At which pressure does the density of BaSrZr2O6 (Fm-3m) reach 6.15 g/cm³, within 0.03 g/cm³? We answer this with PBE calculations in VASP. Only 0, 4, 8 and 16 GPa can be chosen as settings for a run.

At 0 GPa, the starting point, the result is 5.64 g/cm³.

At this point the value is too low. Recall that pressure raises the density. Following this, we move to 8 GPa, which gives 5.91 g/cm³.

A linear estimate from the last two runs puts the target near 15.1 GPa. We run at 16 GPa, the closest available setting, and get 6.15 g/cm³.

This is close enough to 6.15 g/cm³, so the search is complete after three runs.